Finding the strain along [1-100] under uniaxial stress that gives Si3N4 (P6_3/m) the wanted maximum zone-centre phonon frequency without LO shift

Here's a search for the strain along [1-100] under uniaxial stress at which Si3N4 (P6_3/m) has a maximum zone-centre phonon frequency without LO shift of 1037 cm⁻¹ (tolerance 1 cm⁻¹). All runs are PBE, done in the unnamed code. Runs are limited to -3, -2, -1 and 0 %, and no other settings are available.

The first run, at 0 %, gives 1027 cm⁻¹.

Since the first run used an extreme setting and its value was too low, the search can only move one way from there. The next run, with -1 %, gave 1032 cm⁻¹.

A straight-line fit to the last two runs points to about -2.0 %. The nearest setting is -2 %, with a result of 1037 cm⁻¹.

That's within the tolerance, so the search is done.